# Screening crystals of three elements for a target mean nearest-neighbour distance

The question was which of 10 crystals of three elements had a mean nearest-neighbour distance of 2.386 Å, within 0.040 Å. The mean nearest-neighbour distance was calculated for one candidate at a time with PET-MAD-S 1.6 in UPET.

The search made use of the mean atomic mass, known for every candidate, as listed in the following table.

\begin{tabular}{lrr}
\hline
candidate & structure & mean atomic mass (u) \\
\hline
Si3Ge5Pb2 & R3m & 86.2 \\
NbVN2 & Pmm2 & 43.0 \\
CsRbCl2 & P4/mmm & 72.3 \\
ScGaP2 & R-3m & 44.2 \\
PdPtCl8 & Imm2 & 58.5 \\
CuBS2 & I-42d & 34.6 \\
InSiPb & P6\_3/mmc & 116.7 \\
Nb2VN3 & R32 & 46.5 \\
LaIr3Ge2 & P6/mmm & 143.5 \\
Be6Te5S & Cm & 60.3 \\
\hline
\end{tabular}

Previous results for crystals of three elements indicated that the mean atomic mass and the mean nearest-neighbour distance mostly rose together, with a higher mean atomic mass usually meaning a larger mean nearest-neighbour distance. This informed the selection. The search began with CsRbCl2, which gave 3.473 Å. The value exceeded the target, and CuBS2, whose mean atomic mass of 34.6 u was lower, was calculated next. It gave 2.028 Å. A straight line through the last two results gave about 43.9 u for the mean atomic mass at the target. The candidate left closest to this was ScGaP2, at 44.2 u, and it gave 2.591 Å. A straight line through the last two results placed the target at a mean atomic mass of about 40.7 u. Of the remaining candidates, NbVN2 came nearest, with 43.0 u, and gave 2.137 Å. The search ended without a match. Based on the results and the rule that guided the search, the wanted crystal should have had a mean atomic mass between 43.0 u and 44.2 u, but none of the untried candidates fell in that range. The closest result was that of ScGaP2, at 2.591 Å.